Target: band gap of Sr3HfTiO7 (I4mm) equal to 1.752 eV, within 0.010 eV. The biaxial strain in the (001) plane needed is found from PBEsol calculations in Quantum ESPRESSO 7.5. Calculations can be carried out at -2.4, -1.2, 0, +1.2 and +2.4 % and at no other settings.

The search begins at 0 %, which gives 1.866 eV.

This is too high. The direction is not known from one run, so a second run is made at -1.2 %. It gives 1.931 eV.

The last two runs, joined by a straight line, put the target near +2.1 %. At +2.4 %, the nearest available setting, 1.756 eV is obtained.

The value is within the tolerance, and the search was stopped here, after three runs.